**Search over the biaxial strain in the (001) plane for a target mean nearest-neighbour distance of ZnSnP2 (I-42d)**

For ZnSnP2 (I-42d), the biaxial strain in the (001) plane was varied to bring the mean nearest-neighbour distance to 2.423 Å, within 0.001 Å. Each run was a PET-OMat-S+D3(BJ) calculation in UPET. Runs were possible only at the settings -1, 0, +1 and +2 %, so the calculations were limited to these values.

The search began at 0 %, with a result of 2.405 Å. At this point the value was too low. From physics, stretching a crystal usually moves its atoms apart. Following this, +1 % was run next and gave 2.413 Å. The last two runs, joined by a straight line, pointed to about +2.3 %. Since the nearest available setting was +2 %, the run was made there. It gave 2.422 Å. This met the target of 2.423 Å within the tolerance, so the search was complete.